### Adjustment of biaxial strain in the (0001) plane to reach the required density of states near the Fermi level of Hf2NbMoN4 (P3m1)

The objective was a density of states near the Fermi level of 0.511 states/eV per atom (tolerance 0.005 states/eV per atom) for Hf2NbMoN4 (P3m1), adjusted through the biaxial strain in the (0001) plane. Runs were done in VASP with PBE. Runs were possible only at -1.6, -0.8, 0, +0.8 and +1.6 %.

Run one was done at 0 % and gave 0.483 states/eV per atom. The result fell short of the target, and a single run did not show which way to go. A second run at -1.6 % gave 0.432 states/eV per atom. A straight-line estimate through the last two results gave roughly +0.88 %. Rounded to the nearest available setting, +0.8 %, this yielded 0.509 states/eV per atom. This was within the tolerance, and the search ended after three runs.